## Finding the biaxial strain in the (0001) plane that gives InCuO2 (R-3m) a prescribed volume per atom

For InCuO2 (R-3m), the volume per atom depends on the biaxial strain in the (0001) plane. The aim is to find the setting that gives 13.516 Å³ within a tolerance of 0.030 Å³, and PBEsol calculations in VASP are used for this. Only a limited set of settings is available for the calculations, namely -3, -2, -1 and 0 %.

First, the calculation is carried out at 0 %. The result is 13.687 Å³. It is known that stretching a crystal usually gives it more volume. With the current value too high, the setting is therefore moved to −2 %, and 13.316 Å³ is obtained. If the last two points are joined by a straight line, the target is met at roughly −0.9 %. At −1 %, the nearest setting that can be used, the result is 13.502 Å³. Since this lies within the tolerance, no further run is needed.

The runs are collected in the following table, in the order in which they were made.

\begin{tabular}{lr}
\hline
strain (\%) & volume per atom (Å³) \\
\hline
0 & 13.687 \\
-2 & 13.316 \\
-1 & 13.502 \\
\hline
\end{tabular}